This study searches among 13 crystals of three elements for one with a maximum zone-centre phonon frequency without LO shift of 643 cm⁻¹, to within 30 cm⁻¹, calculating candidates one by one with PET-OMat-S in UPET. For each candidate, the mean nearest-neighbour distance has been computed before. The following table lists these values.

| candidate | structure | mean nearest-neighbour distance (Å) |
|---|---|---|
| NiPtMo2 | Pmmm | 2.5884 |
| In2NiF4 | I4/mmm | 2.2668 |
| VBC2 | P3m1 | 1.7618 |
| FeNi4Pd2 | C2/m | 2.5043 |
| ZnHg2Te3 | C2 | 2.7100 |
| Ni4HCl | P2/m | 1.8878 |
| TiMoN2 | R-3m | 2.1264 |
| FeCoNi2 | Cmmm | 2.4733 |
| Cu2BiSb | P-6m2 | 2.6584 |
| Mg2ZnN2 | P-3m1 | 2.1407 |
| NbCo2Ni | Pmm2 | 2.4599 |
| ScAlB4 | Pmmm | 1.9749 |
| Ga4As3P | P-43m | 2.4414 |

Earlier results for crystals of three elements show that those with a larger mean nearest-neighbour distance mostly have a lower maximum zone-centre phonon frequency without LO shift. This trend guides the choice of the next candidate. Starting with Cu2BiSb, we obtain 193 cm⁻¹. Since the last result is too low, TiMoN2 is chosen next for its smaller mean nearest-neighbour distance of 2.1264 Å. The calculation gives 525 cm⁻¹. A straight line through the last two results puts the target at a mean nearest-neighbour distance of about 1.9373 Å. Of the candidates left, ScAlB4 (1.9749 Å) comes nearest, and it gave 932 cm⁻¹. In total the search used three runs. By the results obtained and the rule that steered the choice of candidates, the crystal being sought should have a mean nearest-neighbour distance somewhere between 1.9749 Å and 2.1264 Å. Since none of the remaining candidates lies in this range, the search ends without finding one. Among the results, TiMoN2 came closest with 525 cm⁻¹.